Sought is the one among 13 crystals of four elements whose maximum zone-centre phonon frequency without LO shift equals 269.60 cm⁻¹ within 20.00 cm⁻¹. Each candidate is calculated in turn with PET-MAD-S 1.6 using UPET. From earlier calculations, the bulk modulus of every candidate is already known, as listed below.

```json
[
  {"candidate": "Ca4NbPS8 (C2/m)", "bulk modulus (GPa)": 57},
  {"candidate": "CdSnTeSe (P4/mmm)", "bulk modulus (GPa)": 51},
  {"candidate": "HfRuWC (P-6m2)", "bulk modulus (GPa)": 246},
  {"candidate": "Ti2WSnS8 (C2/m)", "bulk modulus (GPa)": 40},
  {"candidate": "Zr2Nb2C3N (R-3m)", "bulk modulus (GPa)": 236},
  {"candidate": "AlIn5As2P4 (P3m1)", "bulk modulus (GPa)": 59},
  {"candidate": "Na4Au2SbAs (Amm2)", "bulk modulus (GPa)": 26},
  {"candidate": "ScAl2GaN4 (P3m1)", "bulk modulus (GPa)": 181},
  {"candidate": "GaIn2AuP4 (Pmm2)", "bulk modulus (GPa)": 75},
  {"candidate": "CdHg2SnS4 (Pmmm)", "bulk modulus (GPa)": 68},
  {"candidate": "LuMgCuAs2 (P3m1)", "bulk modulus (GPa)": 66},
  {"candidate": "K2Cd2SbP (P3m1)", "bulk modulus (GPa)": 22},
  {"candidate": "Ag2HgGeS4 (I-4)", "bulk modulus (GPa)": 55}
]
```

For crystals of four elements, earlier results point to a trend: a higher bulk modulus mostly comes with a higher maximum zone-centre phonon frequency without LO shift. The choice of candidates follows it.

The search begins with GaIn2AuP4, which gives 339.33 cm⁻¹.

The next candidate, CdSnTeSe, has a lower bulk modulus (51 GPa), as the last result was too high. It gives 107.95 cm⁻¹.

Linear estimate from the last two results: a bulk modulus of about 68 GPa. Nearest among those left is CdHg2SnS4 with 68 GPa. Its result is 238.78 cm⁻¹.

For a target of 269.60 cm⁻¹, the expected bulk modulus range is 68 GPa to 75 GPa, given the results so far and the rule that steered the search. Among the candidates not yet tried, none lies in it. The closest computed value is 238.78 cm⁻¹, belonging to CdHg2SnS4.